The aim is to find the pressure at which InP (zinc blende) has a density of 5.09 g/cm³, within 0.02 g/cm³. The density is calculated with PET-MAD-S 1.6 in UPET. The available settings are limited to 0, 2, 4 and 6 GPa.

A first calculation at 4 GPa gives 4.97 g/cm³. So far the value is too low. The next setting, 6 GPa, is chosen on the side indicated by the fact that pressure raises the density, and it gives 5.09 g/cm³. This meets the target of 5.09 g/cm³ within the tolerance, and no further runs are needed.